**Searching crystals that contain zirconium for a chosen band gap**

Among 11 crystals that contain zirconium, we look for a band gap of 5.6 eV, within 0.1 eV. Calculations with LDA in VASP handle one candidate at a time. A separate method, PBE+D3(BJ), was used to relax the structures first.

We already know the mean atomic mass of all candidates. Here it is:

```
candidate          mean atomic mass (u)
Sr2ZrGeO6 (Pmm2)                   43.5
ZrHfF8 (P2)                        42.2
ZrW2MoTe8 (Pm)                    131.3
ZrHfSn2S8 (Pm)                     63.6
ZrHf2VTe8 (P-3m1)                 126.7
ZrHfI8 (P2)                       128.5
ZrTi2SnTe8 (P2/m)                 110.5
ZrCl4 (P2/c)                       46.6
ZrHfCl8 (P2)                       55.3
ZrHfBr8 (P2)                       90.9
ZrHfSe4 (C2/m)                     97.6
```

In earlier results for crystals that contain zirconium, those with a higher mean atomic mass mostly had a smaller band gap. This rule shapes which candidate comes next.

The first calculation is for ZrHf2VTe8. It yields 0.0 eV. The result is too low. The next pick is ZrHfF8, with a lower mean atomic mass of 42.2 u. It returns 5.6 eV. This crystal is the one the search was looking for.